The aim was to find which of 12 crystals that contain bromine had a static permittivity of 43, within 2. The static permittivity was calculated for one candidate at a time with PBE+D3(BJ) in VASP.

For each candidate the band gap was known from earlier calculations, as listed in the following table.

<table>
<tr><th>candidate</th><th>structure</th><th>band gap (eV)</th></tr>
<tr><td>Bi2BrClO2</td><td>Imma</td><td>2.321</td></tr>
<tr><td>Be4I5Br3</td><td>P1</td><td>4.227</td></tr>
<tr><td>Be2Br3Cl</td><td>Cm</td><td>5.509</td></tr>
<tr><td>SbBr3</td><td>R-3</td><td>2.293</td></tr>
<tr><td>ZrBrN</td><td>Pmmn</td><td>1.810</td></tr>
<tr><td>Be2BrCl3</td><td>Cm</td><td>6.074</td></tr>
<tr><td>MgZnBr4</td><td>P2/m</td><td>3.300</td></tr>
<tr><td>BiSbBr6</td><td>R3</td><td>2.382</td></tr>
<tr><td>Bi4BrCl3O4</td><td>I4mm</td><td>2.473</td></tr>
<tr><td>MgBr2</td><td>CdI2 type</td><td>4.377</td></tr>
<tr><td>BiSbBr2O2</td><td>Imma</td><td>1.643</td></tr>
<tr><td>Mg4I7Br</td><td>P3m1</td><td>3.487</td></tr>
</table>

The candidates were ordered using earlier results for crystals that contain bromine: in those, a larger band gap mostly meant a lower static permittivity.

1. The first candidate was MgBr2, with a static permittivity of 6.
2. This was too low, so a crystal with a smaller band gap came next: BiSbBr2O2, whose band gap was 1.643 eV. It gave 58.
3. A straight line through the last two results put the target at a band gap of about 2.432 eV. Of the candidates left, Bi4BrCl3O4 came nearest, at 2.473 eV, and gave 42.

This was the crystal that was sought, and the search stopped after three runs.